The lattice parameter a of Si5Ge3 (P-43m) is to be brought to 5.5214 Å (tolerance 0.0060 Å) by varying the share of Si replaced by Sb. Each run uses PBEsol in Quantum ESPRESSO 7.5. Settings that can be run are limited to 0, 5, 10 and 20 %.

Initial setting 20 %. Result: 5.6557 Å. The starting setting was the end of the available range, and its value was too high. The search can move in one direction only. Next: 5 %, giving 5.5392 Å. Still short of the target. Next run further on, at 0 %: 5.5109 Å. 0 % and 5 % are adjacent settings. The target 5.5214 Å lies between their results, but neither is within tolerance. Closest: 0 %, with 5.5109 Å. Linear interpolation between the two reaches the target at about 1.9 %.